### Finding the strain along [010] under uniaxial stress that gives Zr2TiMoSe8 (P2/m) a chosen density

Which strain along [010] under uniaxial stress gives Zr2TiMoSe8 (P2/m) a density of 6.262 g/cm³, within 0.008 g/cm³? We answer this with PBE+D3(BJ) calculations in VASP. We treat the settings as a discrete list: -4.5, -3, -1.5 and 0 %. A run at any value outside this list is not possible.

The first run, at 0 %, gives 6.091 g/cm³. The value so far is too low. Since stretching a crystal usually lowers its density, we move to -1.5 %, which gives 6.142 g/cm³. If we draw a straight line through the last two results, it hits the target near -5.0 %. At -4.5 %, the nearest setting, we obtain 6.258 g/cm³. This is within the tolerance, so the search stops here.